For GaAlP2 (Cm), the strain along [010] under uniaxial stress is varied until the minimum direct gap reaches 3.132 eV within 0.020 eV, with each run calculated by PBE0@PBE in GPAW 26.7.0. The crystal structures had been relaxed with r2SCAN before these calculations. The choice is limited to -1.2, 0, +1.2 and +2.4 %, because runs were possible only at these settings.

At 0 %, the first calculation gives 3.092 eV.

This is too low, and one run does not show which way to go, so a second run is made at −1.2 %. It gives 3.141 eV.

This meets the target within the tolerance, which ended the search.

An interpolation between the runs gives about −0.98 % as the setting for exactly 3.132 eV.